### Density of GaN (wurtzite) as a function of share of N replaced by As

The question is which share of N replaced by As gives GaN (wurtzite) a density of 5.51 g/cm³, allowing 0.04 g/cm³. It is settled by PBEsol calculations in VASP. Runs exist for 0, 33.3, 50, 83.3 and 100 % only.

The first run, at 0 %, gives 6.12 g/cm³. Too high a value at the very first setting, which lies at one end of the range, leaves settings on one side only. Of these, 50 % is tried next and gives 5.87 g/cm³. The last step went the right way but not far enough, so the next run goes further, to 100 %. It gives 5.29 g/cm³. A straight line through the last two runs reaches the target at about 81 %. The nearest available setting is 83.3 %, which gives 5.50 g/cm³. That result meets the target of 5.51 g/cm³ within the tolerance, so no further runs are needed.